The question is which strain along [100] under uniaxial stress gives TaNbCo6 (P4/mmm) a transverse strain of 0.376 %, within 0.070 %. Runs at several settings with MACE-MPA-0 in MACE answer it. For reference, the available settings are -2, -1, +1 and +2 %, and no others.

Starting at -2 %, the calculation gives 0.731 %. The value so far is too high. Since a crystal that is stretched in one direction usually shrinks across it, the next run moves to +1 %, which gives -0.338 %. A linear estimate from the last two runs puts the target near -1.0 %. The closest setting that can be used is -1 %, and it gives 0.355 %. That is close enough to the target of 0.376 %, and the search stops here.